Picking one of the crystals that contain rhodium by its phonon-limited resistivity at 300 K

We go through 10 crystals that contain rhodium one at a time, computing the phonon-limited resistivity at 300 K with PBEsol in the unnamed code, until one lands within 1 μΩ cm of 12 μΩ cm.

The Fermi velocities of the candidates come from earlier calculations and are listed below.

| candidate | structure | mean Fermi velocity (×10⁵ m/s) |
|---|---|---|
| Cu2Rh | CdI2 type | 3.63 |
| NiRhRu2 | P3m1 | 3.41 |
| RhRu2 | CdI2 type | 5.47 |
| PtRhMo2 | Pmm2 | 5.29 |
| Rh2Ir | Immm | 5.03 |
| Rh3Mo | P-6m2 | 3.60 |
| RhRu | WC type | 4.66 |
| RhIrWMo | Pmmm | 7.05 |
| Al2CuRh | P3m1 | 5.60 |
| AlCuRh2 | Pmm2 | 4.49 |

Earlier results for crystals that contain rhodium show that those with a higher Fermi velocity mostly have a lower phonon-limited resistivity at 300 K. This guides the choice of candidates.

First candidate: PtRhMo2. Its phonon-limited resistivity at 300 K comes out at 10 μΩ cm. The result lies below the target. Next is AlCuRh2, whose Fermi velocity is lower (4.49 ×10⁵ m/s), and it yields 10 μΩ cm. We need a higher value and turn to Cu2Rh, with a lower Fermi velocity of 3.63 ×10⁵ m/s. It returns 9 μΩ cm. Against expectation, Cu2Rh takes us further from the target. Clearly the Fermi velocity is not the only factor. We carry on. Since the value is too low, we try NiRhRu2, which has a lower Fermi velocity (3.41 ×10⁵ m/s). Result: 12 μΩ cm. This crystal fits 12 μΩ cm, so the search closes after four runs.